Biaxial strain in the (001) plane required for a specified strain normal to the plane in VW2 (Fmmm)

Objective: find the biaxial strain in the (001) plane at which the strain normal to the plane of VW2 (Fmmm) reaches -1.434 %, within 0.100 %. Method: PBEsol calculations in ABINIT 10.8.3. Only the settings -1.6, -0.8, +0.8 and +1.6 % can be run.

The search starts at -0.8 %, which gives 0.737 %.

The current value is too high. Since a crystal that is stretched in a plane usually gets thinner across it, the next run uses +0.8 %. It gives -0.712 %.

By a linear estimate, the target lies at about +1.60 %. Running at the nearest available setting, +1.6 %, gives -1.422 %.

This is within tolerance of the target, and the search ends.

Runs described above, in the order in which they were made:

```
strain (%)  normal strain (%)
-0.8                    0.737
0.8                    -0.712
1.6                    -1.422
```